## AlCuO2 (R-3m): finding the pressure that gives the wanted lattice parameter c

For AlCuO2 (R-3m), at which pressure does the lattice parameter c come to 16.9014 Å within 0.0100 Å? This is settled by PET-OMat-S+D3(BJ) calculations in UPET 0.3.1. For reference, the available settings are 0, 4, 8, 12 and 16 GPa, and no others.

Starting at 0 GPa, the result is 17.0273 Å. Current result too high. Physically, pressure usually shortens the lattice parameters. That points towards 8 GPa, which returns 16.8988 Å.

This meets the target of 16.9014 Å to within the tolerance, and the search ends. If one interpolates between the runs, the setting for exactly 16.9014 Å comes out near 7.84 GPa.